### Reaching a set band gap in SiO2 (rutile) by changing the biaxial strain in the (100) plane

For SiO2 (rutile), which biaxial strain in the (100) plane brings the band gap to 7.753 eV, within 0.020 eV? We calculate it with HSE06@PBE, using GPAW. We used structures already relaxed with PBEsol and did not relax them again. Any run has to use one of -1, -0.5, 0, +0.5 and +1 %. Settings in between are not available.

Run one, at +1 %: 7.280 eV.

The first run used a setting at the end of the range. Its result was too low. Only settings on one side remain. The next run uses 0 %. It gives 7.516 eV.

Fit a straight line to the last two results and the target lands at roughly -1.00 %. At -1 %, the nearest setting, we get 7.766 eV.

That lands within the tolerance around the target 7.753 eV, and we stop.